We look for the biaxial strain in the (0001) plane that brings the volume per atom of Ru (hcp) to 13.251 Å³ (tolerance 0.020 Å³), calculating with EAM in LAMMPS. Settings available for runs: -3, -2, -1 and 0 %. Intermediate values are not covered.

Starting at 0 %, the result is 13.581 Å³. The current result is too high, and stretching a crystal usually gives it more volume. The search therefore moves to -1 % and obtains 13.438 Å³.

A straight line through the last two runs reaches the target at about -2.3 %. The nearest available setting is -2 %, which gives 13.339 Å³. The last two runs, joined by a straight line, point to about -2.9 %. The closest setting we can use is -3 %, giving 13.251 Å³. This matches the target of 13.251 Å³ within tolerance. The search stops after four runs.